Target: a mean nearest-neighbour distance of 1.8321 Å (within 0.0020 Å) for ZnGeN2 (R3m). The pressure is varied and each setting is calculated with PET-OMAD-S+D3(BJ) in UPET. The entries for this crystal cover 0, 3, 6 and 12 GPa and no other settings.

Starting at 0 GPa, the run gives 1.8630 Å.
The last result is too high. As pressure usually brings the atoms closer together, the next candidate is 3 GPa, whose run gives 1.8545 Å.
The last two results, joined by a straight line, point to about 10.9 GPa. At 12 GPa, the nearest setting, the result is 1.8324 Å.
The result lies within the tolerance, and the search stops here.